Question: at which pressure does the lattice parameter a of Cs2PtCl6 (Fm-3m) reach 9.56 Å, within 0.03 Å? Calculations with PBEsol in Quantum ESPRESSO are used to find out. We can set up runs at 0, 1, 2, 3 and 4 GPa and at no other setting.

Beginning with 0 GPa, the value comes out at 10.18 Å. Pressure usually shortens the lattice parameters. With the value too high, that points to 2 GPa as the next setting. Result: 9.79 Å. The last two runs, joined by a straight line, put the target near 3.2 GPa. Next is 3 GPa, the nearest available, with 9.67 Å. Drawing a straight line through the two latest results points to roughly 3.9 GPa. At 4 GPa, the nearest setting, the value is 9.57 Å. This meets the target of 9.56 Å. Search ends.